Which of the 10 films with (001) faces that contain oxygen has an electron affinity of 4.902 eV, within 0.100 eV? We calculate the electron affinity of one candidate after another with RPBE in GPAW 26.7.0. All structures had been relaxed with PBEsol before the properties were calculated with a different method. The following table gives the band gap of every candidate, as found in earlier calculations.

```
candidate,crystal structure,film,band gap (eV)
ZrO2(001),P4_2/mnm,9.7 Å,3.9
TiO2(001),–,"9 Å, O at the surface",2.6
GeO2(001),Pbcn,4.8 Å,3.6
GeSnO4(001),P2_1/c,4.9 Å,1.0
ZrSO(001),P2_13,8.5 Å,2.0
Ti2SO3(001),–,"9 Å, S at the surface",1.9
Ti2SeO3(001),–,"9 Å, Se at the surface",1.6
HfO2(001),rutile,8.0 Å,3.2
TiSiO4(001),P2_1,4.8 Å,0.9
MgTa2O6(001),P4_2/mnm,18.4 Å,2.8
```

Earlier results for films with (001) faces that contain oxygen show that those with a larger band gap mostly have a smaller electron affinity, and we use this to guide the choice of the next candidate.

We start with TiO2(001) and obtain an electron affinity of 3.847 eV. As this falls short, the next choice is ZrSO(001), whose band gap of 2.0 eV is smaller, and its result is 2.814 eV. The result for ZrSO(001) moved away from the target, against the rule of thumb, so the band gap is not all that counts. The search continues nonetheless. Since the result is below the target, we turn to a crystal with a smaller band gap, namely TiSiO4(001) (0.9 eV). It gives 4.943 eV. We have therefore found the crystal in question and can stop here.